## Adjusting share of I replaced by H to reach a target Poisson's ratio in NaI (rock salt)

The aim is to find the share of I replaced by H at which the Poisson's ratio of NaI (rock salt) reaches 0.227, within 0.004, using PET-OMAD-S calculations in UPET. Runs are possible only at the following settings: 0, 25, 75 and 100 %.

The first run, at 100 %, gives 0.179.

Too low at the extreme setting means the remaining settings are all on one side. The next run uses 75 % and returns 0.226.

The search is complete after two runs, since the value meets the tolerance.